I looked for the pressure at which the minimum direct gap of Al2Ga6Te3Se3S2 (Pm) hits 1.33 eV (tolerance 0.02 eV), using r2SCAN+D3(BJ) in VASP. Runs are only available at 0, 1.5, 3, 4.5 and 6 GPa.

At 6 GPa the result is 0.90 eV.

The value from the first run, at the edge of the available settings, is too low. That leaves one direction only, and 3 GPa gives 1.05 eV.

That moved the right way but too little. At 0 GPa I get 1.32 eV.

That is within the tolerance, so the search stops here.